## Which of the scandium vacancies has the defect formation energy we want

Among 9 scandium vacancies, I searched for one with a defect formation energy of 4.06 eV, within 0.20 eV. The calculations used SevenNet-l3i5 in SevenNet 0.13.0, one candidate per run.

The outward shift of the neighbours of every candidate is already known from earlier calculations. I have listed them below.

```
candidate	crystal structure	defect	mean outward shift of neighbours (Å)
YSc4N5	C2/m	Sc vacancy (site 2 of 2), cell of 29 atoms	0.179
Sc7AlN8	C2/m	Sc vacancy (site 1 of 4), cell of 31 atoms	0.138
ScInCu2O4	P-3m1	Sc vacancy, cell of 31 atoms	0.228
Sc5GaN6	P-3m1	Sc vacancy (site 3 of 3), cell of 47 atoms	0.130
ScAu3	P6_3/mmc	Sc vacancy, cell of 23 atoms	-0.012
Sc3AlN4	C2/m	Sc vacancy (site 2 of 2), cell of 31 atoms	0.159
YSc2N3	C2/m	Sc vacancy (site 1 of 3), cell of 23 atoms	0.140
Sc3InN4	C2/m	Sc vacancy (site 2 of 4), cell of 31 atoms	0.144
ScPd6Sb	P4/mmm	Sc vacancy, cell of 31 atoms	0.002
```

For scandium vacancies, earlier results link the two properties. Those with a larger outward shift of the neighbours mostly have a higher defect formation energy. I picked candidates on that basis.

The Sc vacancy in Sc3AlN4 came first. Its defect formation energy is 7.33 eV. The result is above the target. I moved to a crystal with a smaller outward shift of the neighbours, the Sc vacancy in ScPd6Sb with 0.002 Å. It comes out at 4.03 eV. That matches the target of 4.06 eV. The search ends with this crystal, after two runs.